Search over biaxial strain in the (001) plane for a specified mean nearest-neighbour distance of ZrO2 (P2_1/c)

The aim is to establish, by PBEsol calculations in VASP, the biaxial strain in the (001) plane at which the mean nearest-neighbour distance of ZrO2 (P2_1/c) equals 2.0847 Å to within 0.0030 Å. For this study, calculations are possible at -4.5, -3, -1.5 and 0 % and at no other setting.

A first calculation at −1.5 % yields 2.0612 Å.

The result stands too low, and stretching a crystal usually moves its atoms apart. On that basis 0 % is chosen next and gives 2.0842 Å.

This is within tolerance of the target, so the search ends after two runs.